Which of 9 crystals that contain silicon has a shear modulus of 43.18 GPa, within 5.00 GPa? The shear modulus is calculated with PET-MAD-S 1.6 in UPET 0.3.1 for one candidate at a time. The volume per atom of each candidate is known from earlier calculations:

```
candidate,structure,volume per atom (Å³)
Ti2MoSiC2,P6_3mc,11.951
HfTaSi,Pnma,17.422
NbVMoSi6,P2,13.373
Si5GeSn2,P3m1,23.587
Si2P2O,Cmc2_1,18.550
ZnSiBi2,P3m1,31.096
NbWSiC,P3m1,13.137
Si5Sn,R32,17.630
SiO2,P4_2/mnm,7.792
```

The choice relies on earlier results for crystals that contain silicon: where the volume per atom is larger, the shear modulus is mostly lower.

The search begins with Ti2MoSiC2, which gives 111.69 GPa. Above target. Si2P2O, whose volume per atom is larger at 18.550 Å³, gives 40.74 GPa. This crystal matches the target of 43.18 GPa. The search ends after two runs.